# Target mean nearest-neighbour distance for Zr3O (R-3c) through adjustment of the share of Zr replaced by Hf

This section describes a search: at which share of Zr replaced by Hf does the mean nearest-neighbour distance of Zr3O (R-3c) come to 2.2344 Å, within 0.0007 Å? The calculations were done with r2SCAN, using VASP. The choice is limited to 0, 33.3, 50, 83.3 and 100 %. Runs at other settings are not possible.

The first run, at 50 %, gives 2.2449 Å. The value is above the target. With only one point we cannot tell the direction, so we try 33.3 % next and get 2.2516 Å. A linear estimate from the last two runs puts the target near 76 %. We run at 83.3 %, the closest setting available, and get 2.2364 Å. The last step went the right way but not far enough, so we go on to 100 %. It gives 2.2346 Å. This meets the target of 2.2344 Å within the tolerance, so no further runs are needed.